Biaxial strain in the (001) plane required for a given volume per atom of NbWMo2 (Pm)

This section determines the biaxial strain in the (001) plane required for NbWMo2 (Pm) to reach a volume per atom of 16.064 Å³ within 0.030 Å³. All runs were performed in VASP at the PBEsol level. Of all conceivable settings, runs are possible only at -2, -1, 0, +1 and +2 %.

At 0 %, the first calculation yielded 15.889 Å³. As the result is too low and stretching a crystal usually gives it more volume, the search was moved accordingly. With +1 %, 16.057 Å³ was obtained. The required value of 16.064 Å³ is reproduced within the tolerance. No further settings were tried.